# Search for a target band gap among crystals that contain gallium

The aim is to identify, among 13 crystals that contain gallium, a crystal whose band gap is 0.633 eV to within 0.100 eV. Candidates are calculated one after another with LAK using VASP 6.6.1. The geometries used here were obtained from an earlier relaxation with PBEsol. The following table gives the known mean atomic mass for all candidates.

| candidate | structure | mean atomic mass (u) |
|---|---|---|
| GaBSbN | P3m1 | 54 |
| ZnAlGa3CdO8 | R3m | 39 |
| Ga2BiP | I-42d | 95 |
| AlGaInSb3 | P3m1 | 96 |
| Ba3GaN3 | P6_3/m | 75 |
| AlGaIn2SbAs3 | Pmm2 | 84 |
| AlGaIn2Sn8P4 | P-6m2 | 87 |
| YGaInN3 | C2/m | 53 |
| GaInTe2 | I4/mcm | 110 |
| YGaO3 | I4/mcm | 41 |
| AlGaSbN | P3m1 | 58 |
| GaAgO2 | R-3m | 52 |
| AlGaIn2Se6 | P-6m2 | 80 |

The choice of candidate is guided by earlier results for crystals that contain gallium: where the mean atomic mass is higher, the band gap is mostly smaller.

1. For AlGaInSb3, the first crystal calculated, the band gap is 0.389 eV.
2. Too low, so the search moves to a lower mean atomic mass. Ga2BiP, with 95 u, gives 0.379 eV.
3. Against the guiding tendency, the value for Ga2BiP is further from the target. The search continues, taking this into account, since the mean atomic mass is not decisive on its own. Since the result is below target, AlGaIn2Sn8P4 is chosen for its lower mean atomic mass of 87 u. It gives 0.000 eV.
4. The result for AlGaIn2Sn8P4 does not follow the rule of thumb and lies further from the target. The mean atomic mass alone is thus an incomplete guide. Since the result is below target, Ba3GaN3 is chosen for its lower mean atomic mass of 75 u. It gives 0.651 eV.

This value lies within the tolerance, which identifies the crystal sought. The search stops after four runs.